**Matching a target effective electron mass within a set of crystals of three elements**

The task is to find, among 12 crystals of three elements, a crystal with an effective electron mass of 0.51 mₑ, within 0.02 mₑ. Each candidate is calculated in turn with LDA in SIESTA. Before these calculations, all structures had been relaxed with r2SCAN. From earlier calculations we already know the minimum direct gap of each candidate:

\begin{tabular}{lrr}
\hline
candidate & structure & minimum direct gap (eV) \\
\hline
ZrSiC2 & P6\_3mc & 0.666 \\
LiBiO2 & R-3m & 1.396 \\
MgZrO3 & cubic perovskite & 1.055 \\
Y3In2N5 & Immm & 0.787 \\
Na2SeO4 & Cmcm & 3.398 \\
BaZrO3 & cubic perovskite & 3.259 \\
InAlN2 & Pna2\_1 & 1.754 \\
ZrSnO4 & Pnc2 & 2.906 \\
TiSn3S8 & R-3m & 0.443 \\
ScGaO3 & P6\_3/mmc & 2.961 \\
Zn5HgTe6 & P3m1 & 0.429 \\
AlBN2 & Pca2\_1 & 4.466 \\
\hline
\end{tabular}

We let earlier results for crystals of three elements guide the choice. In those, the ones with a larger minimum direct gap mostly have a larger effective electron mass.

First up is InAlN2. Its effective electron mass is 0.21 mₑ. We need to go up, so we try a larger minimum direct gap: Na2SeO4 at 3.398 eV, which gives 0.52 mₑ. That meets the target of 0.51 mₑ, and this crystal is the one we were after.